Dependence of the minimum direct gap of KTaO3 (cubic perovskite) on the biaxial strain in the (001) plane and choice of a working point

The aim of this experiment is to find the biaxial strain in the (001) plane at which KTaO3 (cubic perovskite) has a minimum direct gap of 2.902 eV, with a tolerance of 0.005 eV. The runs use rev-vdW-DF2 in CP2K. Calculations are available only at the following settings: -0.75, 0, +0.75 and +1.5 %.

We begin at +1.5 %, which yields 2.797 eV. The starting setting was the most extreme one available, and the value it produced was too low. It follows that the answer must lie among the settings on one side only. The next step therefore takes 0 %, with the result 2.885 eV.

The value moved toward the target but did not reach it. Going further, to -0.75 %, gives 2.901 eV. This value satisfies the tolerance, so the protocol stops at this point.

For reference, every run from the steps above is collected here in the order it was made.

```
strain (%)  minimum direct gap (eV)
1.5                           2.797
0                             2.885
-0.75                         2.901
```